Using UPET 0.3.1 with PET-OMat-S, the bulk modulus was computed candidate by candidate to find which of 14 crystals that contain scandium comes to 106 GPa within 6 GPa.

The mean nearest-neighbour distance of each candidate, known from earlier calculations, is listed in the following table.

| candidate | mean nearest-neighbour distance (Å) |
|---|---|
| ScRe5Sn2C2 (I4/mmm) | 2.263 |
| ScHf3Ti4Si8 (Pm) | 2.534 |
| Sc2Ga2InN5 (R-3m) | 2.220 |
| ScN (P6_3/mmc) | 2.156 |
| Sc4InN5 (Immm) | 2.245 |
| ScTiN2 (P-3m1) | 2.176 |
| YScIn2N4 (Fmmm) | 2.322 |
| Sc2AlInN4 (R-3m) | 2.210 |
| Sc3Ga2N5 (Immm) | 2.174 |
| Sc2AlRu (P4/mmm) | 2.852 |
| Y2Sc3InSb6 (Cm) | 2.986 |
| Sc2Fe17C3 (R-3m) | 2.046 |
| Sc3SnB (Pm-3m) | 2.521 |
| ScMn3S4 (Pm-3m) | 2.577 |

Earlier results for crystals that contain scandium show that those with a larger mean nearest-neighbour distance mostly have a lower bulk modulus. This trend guided the choice of candidates.

For ScTiN2, the first candidate, the result is 227 GPa.

As the value is above the target, Sc2AlRu is chosen next for its larger mean nearest-neighbour distance of 2.852 Å, and it gives 105 GPa.

Because this result lies within the tolerance, this crystal is the one sought, identified after two runs.